We looked for an effective electron mass of 0.12 mₑ, within 0.03 mₑ, among 14 crystals of three elements. One candidate at a time was calculated with PBE in GPAW 26.7.0. The calculations used structures that had previously been relaxed with PBEsol.

The following table reports, for each candidate, the minimum direct gap obtained in earlier calculations.

```
candidate                  minimum direct gap (eV)
Al3SbAs2 (Imm2)                                1.1
Na5Br2Cl3 (Immm)                               4.4
YNbO4 (P2_1)                                   2.9
ZrHf3O8 (Amm2)                                 4.5
Ga4InAs5 (I-4)                                 0.3
NaAgCl2 (P-3m1)                                1.6
MgGeO3 (C2/m)                                  3.0
V2Cd2O7 (Fd-3m)                                1.8
AlGa2N3 (Cc)                                   2.6
InCuCl4 (R-3m)                                 1.0
Cu4NCl (P-43m)                                 1.0
CaSnO3 (cubic perovskite)                      2.8
Ge2TeS (Cm)                                    0.5
LiBO2 (P2_1/c)                                 5.7
```

In earlier results for crystals of three elements, crystals whose minimum direct gap is larger mostly have a larger effective electron mass. We rely on this trend when selecting candidates.

The first candidate was YNbO4, with an effective electron mass of 1.50 mₑ.

The value was too high. The next candidate, Ga4InAs5, has a smaller minimum direct gap of 0.3 eV, and it gave 0.02 mₑ.

The last two results define a straight line that reaches the target at a minimum direct gap of about 0.5 eV. The nearest remaining candidate, Ge2TeS with 0.5 eV, gave 0.17 mₑ.

The search ended without a match. Given the results so far and the rule that guided the search, the wanted crystal should have a minimum direct gap between 0.3 eV and 0.5 eV. None of the untried candidates falls within this interval. The closest result was that of Ge2TeS, at 0.17 mₑ.